We look for the strain along [110] under uniaxial stress that gives GaAgTe2 (I-42d) a transverse strain of 0.153 %, to within 0.030 %, using HSE06 in VASP 6.6.1. The only settings we can calculate are -1, -0.5, +0.5 and +1 %.

Starting point +0.5 %. Result: −0.159 %.

The value so far is too low. Since a crystal that is stretched in one direction usually shrinks across it, the next run moves to −0.5 %, which gives 0.158 %.

The result falls within the tolerance, and the search ends.